The aim here is to find the pressure at which Si2SnC (Pmm2) has a Fermi velocity of 8.73 ×10⁵ m/s, to within 0.01 ×10⁵ m/s. The runs were done with revTPSS in VASP 6.6.1. The crystal structures were relaxed beforehand with PBEsol, a different method from the one used for the values here. Calculations are available only at the following settings: 0, 2.5, 5 and 10 GPa.

A first calculation at 0 GPa yields 8.56 ×10⁵ m/s. The first run sat at one end of the available settings and its value came out too low. That leaves only the settings on one side, so the next run uses 5 GPa, which gives 8.66 ×10⁵ m/s. A straight line through the last two runs reaches the target at about 8.5 GPa. The nearest available setting is 10 GPa, which gives 8.72 ×10⁵ m/s. This is within the tolerance of the target, so the search stops here after three runs.